# Screening of crystals that contain calcium for a chosen band gap

Among 15 crystals that contain calcium, one with a band gap of 2.649 eV, within 0.200 eV, was sought by calculating candidates in sequence with GPAW and PBE.

The mean nearest-neighbour distance of each candidate is known from earlier calculations and is listed in the following table.

```
candidate            mean nearest-neighbour distance (Å)
CaLi2Si (Heusler)                                 2.8483
Na3CaYSe4 (P-43m)                                 2.8252
CaYAgGe (C2/m)                                    2.8995
BaCaO2 (P-6m2)                                    2.5634
CaZnF4 (I4_1/a)                                   2.0201
K2Ca2AsP (P4mm)                                   3.0378
BaCaTi2O6 (P4/mmm)                                2.1400
CaAl2Si2 (P-3m1)                                  2.6227
CaTiO3 (R3m)                                      1.9863
CaIn2As2 (P6_3/mmc)                               2.7922
Ca3PbF8 (Cmmm)                                    2.4043
CaMgF4 (Pmn2_1)                                   2.1199
BaCaZr2O6 (Pmm2)                                  2.1712
CaMg4Hf (P-6m2)                                   3.0154
Ca2ZnGe (Fmmm)                                    2.9629
```

The choice was guided by earlier results for crystals that contain calcium, in which a larger mean nearest-neighbour distance mostly came with a smaller band gap. A first calculation for Ca2ZnGe gave 0.000 eV. To bring the value up, I chose BaCaO2, whose mean nearest-neighbour distance is smaller at 2.5634 Å. Its result was 2.620 eV. With this result inside the tolerance, this crystal is the one sought, found after two runs.